This search looked for the biaxial strain in the (001) plane that gave EuAl3Ga (I-4m2) a strain normal to the plane of 1.018 %, within 0.200 %. The strain normal to the plane was calculated with SevenNet-l3i5, using SevenNet. The only settings at which runs could be carried out were -2, -1, +1 and +2 %.

I started at +1 %, which gave -0.901 %. At this point the value was too low. From physics, a crystal that is stretched in a plane usually gets thinner across it. Following this, -2 % was run next and gave 1.877 %. From a straight line through the two most recent runs, the target lay at about -1.1 %. The next run was made at -1 %, the nearest available setting, and gave 0.922 %. This result was close enough to the target of 1.018 %, and the search was stopped after three runs.